We search 11 crystals of space group P3m1 for a formation energy of -0.43 eV/atom, allowing 0.10 eV/atom. The candidates are calculated one after another with MACE-MPA-0+D3(BJ), using MACE.

We begin from earlier calculations, which give the following volume per atom for the candidates.

```json
[
  {"candidate": "Mg2Hg4Te3Se3", "volume per atom (Å³)": 31.5},
  {"candidate": "MoSeS", "volume per atom (Å³)": 18.9},
  {"candidate": "Ga5InAs6", "volume per atom (Å³)": 23.9},
  {"candidate": "TiSn2SeS5", "volume per atom (Å³)": 21.7},
  {"candidate": "La2LuYO6", "volume per atom (Å³)": 14.6},
  {"candidate": "ZrHfSeS3", "volume per atom (Å³)": 22.4},
  {"candidate": "Mg3Se2S", "volume per atom (Å³)": 24.9},
  {"candidate": "AlGaInSb3", "volume per atom (Å³)": 30.6},
  {"candidate": "ScGaO3", "volume per atom (Å³)": 11.9},
  {"candidate": "Zn2AsI", "volume per atom (Å³)": 27.7},
  {"candidate": "In8TeSe4S3", "volume per atom (Å³)": 29.7}
]
```

The choice is guided by earlier results for crystals of space group P3m1, in which a larger volume per atom mostly comes with a higher formation energy. First, Mg3Se2S is calculated. The result is -1.32 eV/atom. To bring the value up, we pick a crystal whose volume per atom is larger: In8TeSe4S3, at 29.7 Å³. The result is -0.50 eV/atom. The search is therefore complete after two runs, and this crystal is the answer.